This brief searches 11 crystals that contain germanium for a shear modulus of 52.6 GPa within 2.0 GPa. Candidates are calculated one by one with SevenNet-l3i5 in SevenNet 0.13.0.

Earlier calculations supply the volume per atom for the candidates, tabulated here.

| candidate | structure | volume per atom (Å³) |
|---|---|---|
| ZrHf3Si2Ge2 | Pm | 18.008 |
| PdRu3Si2Ge2 | Pm | 14.770 |
| ZnCu2GeTeSe3 | P1 | 23.826 |
| MgGeAs2 | Pna2_1 | 25.629 |
| Ru4SiGe3 | R3 | 14.422 |
| SiGeP2O | Cc | 18.255 |
| Mg2HfGeO6 | R3 | 10.859 |
| PdPtGe2 | Pmn2_1 | 16.814 |
| In2CdGeO6 | R3 | 12.523 |
| Zr3Co3Si2Ge | P-6 | 15.057 |
| Co2Pt2Si3Ge | Pm | 13.764 |

The choice is guided by earlier results for crystals that contain germanium: where the volume per atom is larger, the shear modulus is mostly lower.

A first calculation, for SiGeP2O, gives 21.6 GPa.

The result falls short, so a smaller volume per atom is tried: Mg2HfGeO6, at 10.859 Å³, gives 77.2 GPa.

The straight line through the two latest results meets the target at a volume per atom near 14.131 Å³. The next candidate, Ru4SiGe3 (14.422 Å³), returns 48.5 GPa.

A straight line through the last two results puts the target at a volume per atom of about 13.913 Å³. Of those left, Co2Pt2Si3Ge comes nearest (13.764 Å³) and gives 46.7 GPa.

Contrary to the rule of thumb, the result for Co2Pt2Si3Ge moves away from the target, so the volume per atom is only a rough guide. The search continues. As the value is below the target, In2CdGeO6 is chosen next for its smaller volume per atom of 12.523 Å³. It yields 52.1 GPa.

That matches the target of 52.6 GPa within the tolerance, so this is the crystal looked for, found after five runs.